For Ti (P6/mmm), the strain along [0001] under uniaxial stress is sought at which the Fermi velocity comes to 2.15 ×10⁵ m/s, with a tolerance of 0.01 ×10⁵ m/s. Each run is an optB88-vdW calculation in VASP. Calculations are available only at -1.5, -0.75, 0, +0.75 and +1.5 %.

Beginning at 0 %, the calculation returns 2.22 ×10⁵ m/s. The result lies above the target. To find out which way to move, a second run is made at +1.5 %, giving 2.29 ×10⁵ m/s.

A straight line through the last two runs reaches the target at about -1.50 %. The nearest available setting is -1.5 %, which gives 2.13 ×10⁵ m/s. The target lies between the results at -1.5 % and 0 %, so the next run is made at -0.75 %, which lies between them. It gives 2.18 ×10⁵ m/s. The neighbouring settings -1.5 % and -0.75 % give results on either side of 2.15 ×10⁵ m/s, both outside the tolerance. No setting in the search satisfies it. The best available is -1.5 %, with 2.13 ×10⁵ m/s, while a linear estimate puts the target at about -1.20 %.